Goal: find, among 15 crystals that contain zirconium, a crystal whose effective electron mass is within 0.04 mₑ of 0.42 mₑ. The effective electron mass of each candidate is calculated separately with PBE in Quantum ESPRESSO. Crystal structures were taken from earlier PBEsol relaxations.

Values of band gap from earlier calculations are available for all candidates and are shown in the following table.

```
candidate,structure,band gap (eV)
ZrPbBi2O6,R32,1.1
ZrO2,P4_2/nmc,4.1
Ba2ZrHfO6,P4/mmm,3.4
KZr2BiO6,P4/mmm,2.1
ZrHfPb2O6,P4mm,2.2
Mg2ZrHfO6,Fm-3m,0.8
ZrSiC2,P6_3mc,0.9
BaSrZr2O6,Amm2,3.3
ZrTiO4,P2_1/m,3.1
Zr2HfSnS8,I-4,0.9
ZrGeO4,P-42_1m,2.6
ZrHfGeSnO8,Pm,2.1
ZrSO,P2_13,2.5
Zr3HfS8,P-4m2,0.8
ZrHf4SnO12,I222,4.0
```

Among crystals that contain zirconium, a larger band gap has mostly gone with a larger effective electron mass in earlier results, and the search uses this as a guide. The first candidate is ZrGeO4, with an effective electron mass of 0.77 mₑ. To bring the value down, KZr2BiO6 is chosen for its smaller band gap of 2.1 eV. It yields 0.45 mₑ. This is the crystal the search was looking for.